# Picking out one of the films with (11-20) faces by its surface energy

The question is which of 14 films with (11-20) faces reaches a surface energy of 3.0 J/m², give or take 0.1 J/m². Each candidate gets its own PBE calculation in Quantum ESPRESSO. Here is the mean nearest-neighbour distance of each candidate, from earlier calculations:

| candidate | crystal structure | film | mean nearest-neighbour distance (Å) |
|---|---|---|---|
| TiMoC(11-20) | P3m1 | 7.5 Å | 2.0571 |
| CrSb(11-20) | NiAs type | 6.0 Å | 2.6958 |
| MnCoGe(11-20) | P6_3/mmc | 6.1 Å | 2.4421 |
| CdHgSeS(11-20) | R3m | 6.5 Å | 2.5565 |
| CoAuSi4(11-20) | R-3m | 3.9 Å | 2.2899 |
| NiPdBi2(11-20) | P-3m1 | 8.5 Å | 2.6795 |
| Ga2BiSb(11-20) | R3m | 8.9 Å | 2.7097 |
| RbLaO2(11-20) | R-3m | 7.5 Å | 2.4131 |
| NiPd(11-20) | R-3m | 8.1 Å | 2.5239 |
| Pd2TeSe(11-20) | P-6m2 | 8.1 Å | 2.6259 |
| MoN(11-20) | WC type | 7.2 Å | 2.1195 |
| Cd4Te3Se(11-20) | R3m | 6.9 Å | 2.7541 |
| TaNbC2(11-20) | P-6m2 | 7.8 Å | 2.1488 |
| Sc2Al(11-20) | P6_3/mmc | 4.9 Å | 2.9172 |

So to pick the next candidate, we lean on what earlier results show for films with (11-20) faces: those with a larger mean nearest-neighbour distance mostly have a lower surface energy.

1. Our first calculation is for RbLaO2(11-20), and it gives 0.7 J/m².
2. This is too low. A crystal with a smaller mean nearest-neighbour distance is next. This is TiMoC(11-20), with a mean nearest-neighbour distance of 2.0571 Å. It gives 3.0 J/m².

This one meets the target of 3.0 J/m² within the tolerance, which makes it the crystal we were after.